Calculations with PBEsol in the unnamed code were used to establish at which biaxial strain in the (111) plane the in-plane stress of PbS (rock salt) comes to 0.9 GPa, with a tolerance of 0.2 GPa. No settings other than -2, -1, +1 and +2 % are accessible in the calculations.

At -1 %, the first calculation yielded -0.8 GPa. Because more stretching needs more tensile stress, a result that is too low indicates on which side the next setting lies. +2 % was therefore run, giving 1.5 GPa. A linear estimate from the last two results places the target near +1.2 %. The closest available setting is +1 %, which gave 0.8 GPa. This lies within the tolerance, and the search was completed.

The runs are summarised below in chronological order.

```
strain (%)  in-plane stress (GPa)
-1                           -0.8
2                             1.5
1                             0.8
```